### Targeting a given ionisation energy within films that contain zinc

Which of 12 films that contain zinc has an ionisation energy of 4.6 eV within 0.1 eV? To answer this, the ionisation energy was calculated candidate by candidate using PBE in the unnamed code.

For each candidate, the band gap is available from earlier calculations and is given in the following table.

| candidate | crystal structure | film | band gap (eV) |
|---|---|---|---|
| Ca2Zn3CdSb4(10-11) | – | 14 Å, Cd at the surface | 0.40 |
| ZnHg4S5(11-20) | R3m | 4.2 Å | 1.41 |
| ZnCd4Te5(100) | Imm2 | 6.9 Å | 1.51 |
| ZnSiBi2(11-20) | R3m | 4.5 Å | 0.45 |
| Zn3GeO4(11-20) | R3m | 8.5 Å | 0.99 |
| ZnCdHgTe3(010) | Imm2 | 11.4 Å | 0.90 |
| Zn4Te2SeS(010) | Cm | 10.4 Å | 1.75 |
| MgZnCd2S2O2(110) | Amm2 | 7.0 Å | 1.47 |
| MgZn4S5(11-20) | R3m | 7.8 Å | 2.64 |
| MgZn2Te3(11-20) | P3m1 | 8.9 Å | 1.94 |
| ZnSiSb2(11-20) | R3m | 4.3 Å | 0.67 |
| Zn2Hg2TeSe2S(11-20) | R3m | 6.4 Å | 1.14 |

The choice of candidates relied on earlier results for films that contain zinc, in which the ionisation energy is mostly higher where the band gap is larger.

First, ZnHg4S5(11-20) was calculated. The result is 5.7 eV.

The result is too high. The next candidate, Ca2Zn3CdSb4(10-11), has a smaller band gap (0.40 eV) and gives 3.9 eV.

Linear estimate: a band gap of about 0.79 eV. Nearest remaining candidate: ZnCdHgTe3(010), with 0.90 eV. Result: 5.1 eV.

A straight line through the last two results puts the target at a band gap of about 0.69 eV. Of the remaining candidates, ZnSiSb2(11-20) (0.67 eV) comes nearest and gives 5.0 eV.

To lower the result, a candidate with a smaller band gap was selected: ZnSiBi2(11-20), with 0.45 eV. It gives 4.6 eV.

The result matches the target of 4.6 eV within the tolerance, so this is the crystal sought.